Which of 8 crystals that contain sulfur has a maximum zone-centre phonon frequency without LO shift of 291.8 cm⁻¹, to within 5.0 cm⁻¹? Calculations with PBE+D3 in SIESTA, one candidate at a time, answer this. From previous calculations, the bulk modulus of each candidate is as follows.

| candidate | structure | bulk modulus (GPa) |
|---|---|---|
| MgHgS2 | P-4m2 | 59.7 |
| Ba3Se2S | P-6m2 | 42.3 |
| GaInS2 | R3m | 31.2 |
| Mg2CdHg2S5 | I-4m2 | 59.3 |
| MgHgS2 | R3m | 59.1 |
| CdHgS2 | P-4m2 | 69.2 |
| InAgTeS | I2_12_12_1 | 49.1 |
| Sb2TeSeS | R3m | 38.7 |

In earlier work on crystals that contain sulfur, the maximum zone-centre phonon frequency without LO shift has generally been higher where the bulk modulus is higher, so we pick candidates with that in mind. We start with Sb2TeSeS, which gives 227.6 cm⁻¹. Since the value is too low, a crystal with a higher bulk modulus comes next. That is MgHgS2 (R3m), at 59.1 GPa, and it yields 342.6 cm⁻¹. From a straight line through the last two results, the bulk modulus we want is about 50.1 GPa. The nearest remaining candidate is InAgTeS (49.1 GPa), giving 286.9 cm⁻¹. This is the crystal in question, found after three runs.